The biaxial strain in the (100) plane is varied for RbRu2Ge2 (Fddd). The aim is an in-plane stress of −2.36 GPa, with a tolerance of 0.20 GPa. GPAW computes each run with PBE. We can run the calculation at -2, -1, +1 and +2 %, and at no other setting.

A run at +1 % comes first. It returns 1.13 GPa.
The value so far is too high. We know that more stretching needs more tensile stress. The next setting is therefore −2 %. It gives −2.29 GPa.
This is close enough. The search is complete after two runs.